## Choice of biaxial strain in the (001) plane for a target band gap of Cs2AgBiCl6 (Fm-3m)

Runs with DSH in VASP 6.6.1 determine at which biaxial strain in the (001) plane the band gap of Cs2AgBiCl6 (Fm-3m) comes to 3.92 eV, within 0.01 eV. All structures had been relaxed with HSE06 before these calculations. The available settings are limited to -2.25, -1.5, -0.75 and 0 %.

The run at 0 % comes first and gives 4.05 eV. With the value of the first run too high at the extreme setting, the search can proceed in one direction only. It continues with -0.75 %, giving 3.98 eV. A linear estimate from the last two runs gives about -1.39 %. The closest setting available is -1.5 %, which yields 3.92 eV. This lies within the tolerance, and the search is complete.

The runs described above are collected below in the order performed.

| strain (%) | band gap (eV) |
|---|---|
| 0 | 4.05 |
| -0.75 | 3.98 |
| -1.5 | 3.92 |